Calculations with r2SCAN in the unnamed plane-wave code are used to find the biaxial strain in the (001) plane at which the c-axis phonon-limited resistivity at 300 K of ScAs (rock salt) comes to 17.48 μΩ cm, within 0.20 μΩ cm. The available runs cover -2, -1, +1 and +2 % and nothing in between.

The first run, at +2 %, gives 19.14 μΩ cm. An extreme setting was tried first, and the result was too high. The settings on the far side of it do not exist, so the search turns to -1 %. This run gives 17.07 μΩ cm. One result at -1 % lies on one side of the target and one at +2 % on the other, so we run at +1 % in between and obtain 18.16 μΩ cm. Between -1 % and +1 %, neighbours among the available settings, the results bracket the target of 17.48 μΩ cm without either landing inside the tolerance. -1 % comes closest, at 17.07 μΩ cm. Linear interpolation places the target at about -0.2 %.